Tuning the volume per atom of AlGaIn2Sb4 (Cm) by share of Sb replaced by As

At what share of Sb replaced by As does AlGaIn2Sb4 (Cm) have a volume per atom of 29.30 Å³, to within 0.30 Å³? I find out with calculations in Quantum ESPRESSO, using PBEsol. The available settings are limited to 0, 25, 50, 75 and 100 %. No other settings can be run.

Beginning with 100 %, I get 25.44 Å³.
I began at an extreme setting, and the value came out too low. That leaves the settings on a single side, and of these I take 50 % next. The result is 28.41 Å³.
A linear estimate from the last two runs puts the target near 35 %. I run at 25 %, the closest available setting, and get 29.96 Å³.
Since the settings 25 % and 50 % are adjacent and bracket 29.30 Å³ without either coming within the tolerance, no setting satisfies the target. I take 25 %, with 29.96 Å³, as the closest result. Linear interpolation between the two suggests about 36 %.